The aim is to identify, among 11 crystals of space group R3m, one with a band gap of 1.544 eV (within 0.050 eV), calculating candidates one after another with HSEsol in VASP 6.6.1. All crystal structures were relaxed beforehand with PBE+D3(BJ). Below, the candidates are listed together with their mean atomic mass, which is known beforehand.

```
candidate  mean atomic mass (u)
GaInSe2                   85.62
BiSbTe2Se                132.98
MoTeSe                   100.84
ZrHfI2N2                  91.92
BiSbTeSe2                123.26
H6CNF                      5.67
GaInTe2                  109.94
NaBiAsBr                  96.70
ScSbTeSe2                 90.45
Sb2Te2Se                 115.54
Bi3SbTe6                 151.43
```

The choice of candidates was guided by earlier results for crystals of space group R3m, in which those with a higher mean atomic mass mostly show a smaller band gap.

To begin, BiSbTe2Se is taken, giving a band gap of 0.430 eV.

Since the value is below the target, the next choice is Sb2Te2Se, whose mean atomic mass is lower at 115.54 u. The result is 0.269 eV.

With Sb2Te2Se, the result departs from the target instead of approaching it, so the mean atomic mass cannot be the only factor. Since the value is below the target, the next choice is ZrHfI2N2, whose mean atomic mass is lower at 91.92 u. The result is 1.552 eV.

Because this result lies within the tolerance, this crystal is the one sought, identified after three runs.